Goal: a band gap of 2.366 eV for Pb2SeS (single layer), within 0.010 eV, by choosing the biaxial strain in its plane. Method: PBE0@PBE, run in GPAW. The crystal structures were relaxed beforehand with PBEsol. Only the settings -1.5, -0.75, 0, +0.75 and +1.5 % are open to us.

At 0 %, the first run yields 2.302 eV. We are below the target. To learn the direction, a second run is needed. At +0.75 % it gives 2.360 eV. This meets the target within the tolerance. The search took two runs.